# Searching crystals that contain antimony for a crystal with the wanted minimum direct gap

The task is to find, among 11 crystals that contain antimony, one whose minimum direct gap is 2.36 eV, within 0.09 eV. I calculate candidates one by one with TPSS in VASP 6.6.1. Before these calculations, PBE serves to relax the crystal structures. The mean atomic mass is known for all candidates, as listed below.

```
candidate    structure  mean atomic mass (u)
Li16Sb2N8O         R-3                 17.87
Hf2AgSbO6           R3                 68.26
Al5Sb2P3           R3m                 47.14
TlSbTe2           R-3m                145.34
TaSbO4            Cmmm                 61.12
Sb4Te3Se3         C2/m                110.68
Ag6BiSbSe6          R3                103.70
Al3Ga2SbAs4        R3m                 64.18
Al2GaSb3          Imm2                 81.49
Ta3SbO10            Pm                 58.90
Al2Ga2InSb5       Imm2                 91.70
```

For crystals that contain antimony, earlier results show the minimum direct gap mostly falling as the mean atomic mass rises. I use this to pick the next candidate.

First comes Al2Ga2InSb5. Its minimum direct gap is 0.29 eV.

Since the result lies below the target, I pick Li16Sb2N8O, whose mean atomic mass is lower at 17.87 u. It gives 2.41 eV.

This lies within the tolerance, so the search ends with this crystal after two runs.